I searched 14 crystals of space group C2/m for a mean nearest-neighbour distance of 2.00 Å, with a tolerance of 0.04 Å, calculating one candidate at a time with PBEsol in GPAW.

I started from the mean atomic mass, which is known for all candidates:

```json
[
  {"candidate": "AlBP2", "mean atomic mass (u)": 24.93},
  {"candidate": "Hf3SiSe8", "mean atomic mass (u)": 99.61},
  {"candidate": "RhRu5", "mean atomic mass (u)": 101.38},
  {"candidate": "ZrTi2N3", "mean atomic mass (u)": 38.16},
  {"candidate": "InCu2", "mean atomic mass (u)": 80.64},
  {"candidate": "Na3InCo2O6", "mean atomic mass (u)": 33.14},
  {"candidate": "Pt6Si3Ge", "mean atomic mass (u)": 132.74},
  {"candidate": "Te", "mean atomic mass (u)": 127.60},
  {"candidate": "Ta2MoC3", "mean atomic mass (u)": 82.31},
  {"candidate": "Ge2SeS", "mean atomic mass (u)": 64.07},
  {"candidate": "Sn6Te3Se2S", "mean atomic mass (u)": 107.09},
  {"candidate": "Na6HgSn2", "mean atomic mass (u)": 63.99},
  {"candidate": "TaAlO4", "mean atomic mass (u)": 45.32},
  {"candidate": "WSiGe", "mean atomic mass (u)": 94.85}
]
```

For crystals of space group C2/m, earlier results show that those with a higher mean atomic mass mostly have a larger mean nearest-neighbour distance, so I used that to guide the choice.

I started with Ta2MoC3, which gives 2.19 Å. With the value too high, the next candidate is Ge2SeS, with a lower mean atomic mass (64.07 u). It yields 2.70 Å. That result for Ge2SeS goes against the trend, so the mean atomic mass alone doesn't decide it. I continued from this point. Since the value is too high, the next choice is AlBP2, whose mean atomic mass is lower at 24.93 u. The result is 2.01 Å. So this is the crystal I was looking for.